Question: at which pressure does the lattice parameter c of SrNbSeO2 (P4/mmm) reach 5.0149 Å, within 0.0100 Å? The answer is obtained from LDA calculations in Quantum ESPRESSO. Calculations are available only at 0, 5, 10 and 15 GPa.

The first run, at 0 GPa, gives 5.1093 Å.

It is known that pressure usually shortens the lattice parameters. As the value so far is too high, the search continued with 5 GPa. The result was 5.0143 Å.

This meets the target within the tolerance. No further runs were made.